Search for MgSnN2 (R3m): at what pressure is the density equal to 5.402 g/cm³, within 0.020 g/cm³? Each run is a WC calculation in Quantum ESPRESSO. Runs are available only at 0, 2.5, 5, 7.5 and 10 GPa.

Starting at 0 GPa gives 5.025 g/cm³. So far the value is too low. The search moves to 2.5 GPa because pressure raises the density. Result: 5.126 g/cm³. A straight line through the last two runs reaches the target at about 9.3 GPa. The nearest setting available is 10 GPa. It gives 5.394 g/cm³. This is within the tolerance. The search ends.